## A target ionisation energy among films that contain calcium

Calculations with PBEsol in VASP 6.6.1 are made, candidate by candidate, to find which of 11 films that contain calcium reaches an ionisation energy of 5.403 eV within 0.100 eV.

Values of band gap from earlier calculations are available for all candidates. They are given below.

| candidate | crystal structure | film | band gap (eV) |
|---|---|---|---|
| BaCaF4(11-20) | R-3m | 6.2 Å | 5.373 |
| SrCa4O5(010) | C2/m | 5.1 Å | 1.500 |
| SrCaO2(11-20) | P-6m2 | 5.1 Å | 0.900 |
| Ca2Ti2MnO8(110) | C2/m | 10.4 Å | 1.759 |
| CaLiN(010) | Pnma | 7.3 Å | 0.754 |
| CaZn2Sb2(10-11) | P-3m1 | 6.8 Å | 0.481 |
| SrCa2F6(100) | I4/mmm | 7.8 Å | 5.735 |
| CaZn2P2(11-20) | P-3m1 | 4.0 Å | 1.655 |
| CaCuP(11-20) | P6_3/mmc | 4.0 Å | 0.948 |
| CaPbTe2(11-20) | – | 9 Å, Te at the surface | 1.405 |
| CaMg2Sb2(0001) | P-3m1 | 14.9 Å | 1.107 |

Earlier results for films that contain calcium show that those with a larger band gap mostly have a higher ionisation energy. For films that contain calcium, this is used to guide the choice.

The search starts with CaPbTe2(11-20), which gives 4.716 eV.

With the result too low, Ca2Ti2MnO8(110) is calculated next, as its band gap of 1.759 eV is larger. The value obtained is 5.406 eV.

The target of 5.403 eV is met, so this is the crystal that was looked for.